## Searching among films that contain niobium for a chosen surface energy

The target is a surface energy of 1.04 J/m², with a tolerance of 0.08 J/m², and the candidates are 12 films that contain niobium. Their surface energy is calculated one by one with r2SCAN in VASP. The mean nearest-neighbour distance of each candidate, known from earlier calculations, is listed in the table below.

```
candidate	crystal structure	film	mean nearest-neighbour distance (Å)
Nb2PC(11-20)	P6_3/mmc	8.2 Å	2.2399
TiNbSi2Ge2(100)	C2	8.5 Å	2.5291
Ta5NbN6(10-10)	P-62m	13.5 Å	2.0445
NbAlO4(001)	C2/m	6.2 Å	1.8592
NbMo3(0001)	R-3m	3.7 Å	2.4606
NbFeSb(110)	half-Heusler	4.2 Å	2.3269
NbWMo(010)	Fmm2	6.8 Å	2.7247
Ta2NbC3(001)	Cmcm	6.7 Å	2.1571
ZrTiNbN3(010)	Imm2	6.6 Å	2.1224
YNbO4(001)	P2/c	10.5 Å	1.9441
Zr2NbCN2(010)	Imm2	9.1 Å	2.1746
Nb3Al8(100)	C2/m	4.6 Å	2.6600
```

The choice was guided by a trend seen in earlier results for films that contain niobium, namely that a larger mean nearest-neighbour distance mostly comes with a higher surface energy.

Starting with NbMo3(0001), the calculated surface energy is 2.97 J/m². This is too high, so a crystal with a smaller mean nearest-neighbour distance is tried next: NbAlO4(001), whose mean nearest-neighbour distance is 1.8592 Å. It gives 0.86 J/m². By a linear estimate from the last two runs, the target lies at a mean nearest-neighbour distance of about 1.9105 Å. The calculation for the nearest remaining candidate, YNbO4(001) with 1.9441 Å, gives 1.07 J/m². The result agrees with the target of 1.04 J/m² within the tolerance, and the search among the crystals ends here.